Here we search 13 crystals of space group C2 for a Young's modulus of 170.24 GPa, to within 9.00 GPa. Each candidate is calculated in turn with MACE-MPA-0, using MACE 0.3.16. Earlier calculations already give the volume per atom of each candidate:

```
candidate       volume per atom (Å³)
SiGe2PbO8                       16.8
Hf3Si3N8                        11.8
TaNbN2                          10.9
CdSi2PbO7                       13.1
VZnAs                           14.6
GaInTeSe                        31.2
CoNi3B2                          8.8
CaZrTa2O8                       12.1
Al8Sb4As3P                      25.8
AlGa2As2P                       22.6
Al2Ga2In2SbAs5                  26.5
ZnAu2SiSe2S2                    23.0
Zn3Si2GeP6                      19.9
```

Among crystals of space group C2, a larger volume per atom has mostly gone with a lower Young's modulus in earlier results. That is used here to pick candidates.

For the first candidate, SiGe2PbO8, the calculated Young's modulus is 37.52 GPa. Too low, so the next pick has a smaller volume per atom. That is CoNi3B2, at 8.8 Å³, and it comes out at 269.38 GPa. A linear estimate from the last two results points to a volume per atom of about 12.2 Å³. The closest remaining candidate is CaZrTa2O8 (12.1 Å³), which gives 164.54 GPa. This is the crystal we were looking for, found after three runs.